A search of crystals that contain lithium for a specified density

Which of 13 crystals that contain lithium has a density of 5.621 g/cm³, within 0.100 g/cm³? We calculated the density with PET-OMat-S in UPET, one candidate at a time.

The known values of the mean atomic mass for the candidates are given in the following table.

```
candidate     structure  mean atomic mass (u)
CsLiCuF4         P4/mmm                 39.91
LiFePO4             I-4                 22.54
Li3Co4Ni2Ge3       Imm2                 49.32
Li3Hg             Fm-3m                 55.35
Li4CuAuSb2          R3m                 66.47
Li3SbSe3            R-3                 54.21
NaLiTaNbO6           R3                 39.98
Li2TaVO6           P4/m                 34.18
CsLiCdF4         P4/mmm                 46.89
LiNbS3              R-3                 39.21
LiCrSeS             R3m                 42.49
Li2Pd2PtSN8        C2/m                 40.42
Li3ZnAg4          Im-3m                 64.71
```

Earlier results establish a tendency within crystals that contain lithium: those with a higher mean atomic mass mostly have a higher density. The candidates were chosen with this in mind. The search started with Li2Pd2PtSN8, whose density comes out as 6.133 g/cm³. As the result exceeds the target, we turned to a crystal with a lower mean atomic mass, namely Li2TaVO6 (34.18 u), which yields 5.260 g/cm³. A straight line through the two most recent results meets the target at a mean atomic mass near 36.76 u. The nearest remaining candidate, LiNbS3 with 39.21 u, gives 3.249 g/cm³. Contrary to the rule of thumb, the result for LiNbS3 moved away from the target, indicating that the mean atomic mass is not the only factor. With the value below the target, the search moved to NaLiTaNbO6, a crystal with a higher mean atomic mass (39.98 u), which gives 5.600 g/cm³. The result for NaLiTaNbO6, 5.600 g/cm³, lies within the tolerance, and the search ends after four runs.